Search of crystals that contain bismuth by longitudinal speed of sound

Among 13 crystals that contain bismuth, which one has a longitudinal speed of sound of 2.47 km/s, within 0.10 km/s? Calculations with PET-OMat-S in UPET check one candidate at a time.

The table below gives the known mean atomic mass of each candidate.

```
candidate	mean atomic mass (u)
Ga4InBi5 (R3m)	143.86
BaMnBiP (I4/mmm)	108.06
Sc2TiBiO6 (R3)	44.28
Ga4BiSbAsP (Cm)	89.44
AlCu6Bi (Pmm2)	77.15
CaCuBi (Pnma)	104.20
Cu2BiSb (P-6m2)	114.46
LaInRh2Bi (I4mm)	133.71
Zr4Co4BiSb3 (P-43m)	97.91
Ga2InBi2P (I-4m2)	117.20
InBi (P4/nmm)	161.90
Al2BiAs (P3m1)	84.47
BiVO4 (P-4m2)	53.99
```

Earlier results for crystals that contain bismuth help here. In these, the longitudinal speed of sound is mostly lower when the mean atomic mass is higher.

1. Cu2BiSb is calculated first. Its longitudinal speed of sound is 3.32 km/s.
2. This is too high, so we need a higher mean atomic mass. Ga4InBi5 has 143.86 u. Its result is 2.89 km/s.
3. That is too high. So a crystal with a higher mean atomic mass is next: InBi, with 161.90 u. It gives 2.51 km/s.

This crystal fits. The search stops here.